The strain along [001] under uniaxial stress at which the band gap of Sr2ZrO4 (I4/mmm) comes to 2.96 eV, within 0.01 eV, is sought. Calculations were performed with WC in SIESTA 5.4.2. No settings other than -2.4, -1.6, -0.8 and 0 % were considered in the calculations.

At 0 %, the first run yields 3.09 eV. A value that was too high was obtained in the first run, which used one of the two extreme settings. The remaining candidates all lay on one side, and −1.6 % was taken next. The result was 3.00 eV. The target is estimated at about −2.31 % by a straight line through the two latest runs. The nearest setting that can be used is −2.4 %, and it gives 2.96 eV. The deviation from the target is within the tolerance. The search was therefore closed.